Which of 10 crystals of space group P2_1 has a Debye temperature of 641.4 K, within 10.0 K? The Debye temperature is calculated with SevenNet-l3i5 in SevenNet 0.13.0 for one candidate at a time.

From earlier calculations, the mean nearest-neighbour distances of the candidates are as follows.

| candidate | mean nearest-neighbour distance (Å) |
|---|---|
| Ga2FeCo | 2.422 |
| ZrHf3O8 | 2.110 |
| LuNbO4 | 2.039 |
| CoIrSi2 | 2.406 |
| GaCo2As | 2.350 |
| WMoO6 | 1.829 |
| CoIrSiGe | 2.327 |
| NbAlO4 | 1.925 |
| AlGaInN3 | 1.961 |
| CoPdGe2 | 2.398 |

Earlier results for crystals of space group P2_1 show that those with a larger mean nearest-neighbour distance mostly have a lower Debye temperature. This relation guides the choice among the candidates.

1. For GaCo2As, the first candidate, the calculated Debye temperature is 315.2 K.
2. Since the value is too low, NbAlO4 is chosen next for its smaller mean nearest-neighbour distance of 1.925 Å. It yields 640.4 K.

This crystal is therefore the one sought, and the search ends.